## Density across crystals that contain sulfur

Which of 11 crystals that contain sulfur gives a density of 4.71 g/cm³? We accept results within 0.10 g/cm³. Calculations use HSE06 in VASP 6.6.1, one candidate at a time. Known values of mean atomic mass for the candidates:

| candidate | structure | mean atomic mass (u) |
|---|---|---|
| Zn3TeS2 | Cmc2_1 | 64.64 |
| AlCdPS | R3m | 50.61 |
| ZnCu2GeSe2S2 | C2 | 60.90 |
| Zn2Hg2SeS3 | R3m | 88.39 |
| ZnCd3TeSe2S | Amm2 | 90.03 |
| GaAgHg2SeS3 | Cm | 94.24 |
| CdCu2GeSe2S2 | C2 | 66.77 |
| Cd2Ag4GeSnS8 | Pm | 69.01 |
| ScAg2SbS4 | P2/m | 63.84 |
| AlGaTeS2 | Pmm2 | 57.69 |
| GeSnS4 | P222_1 | 53.26 |

In earlier results for crystals that contain sulfur, candidates whose mean atomic mass is higher mostly have a density that is higher. We rely on this when choosing.

For ZnCd3TeSe2S, the first candidate, we get 5.33 g/cm³. The result is above the target. The next candidate should have a lower mean atomic mass. We take Cd2Ag4GeSnS8, whose mean atomic mass is 69.01 u, and get 4.77 g/cm³. This is the crystal the search was after. It took two runs to find it.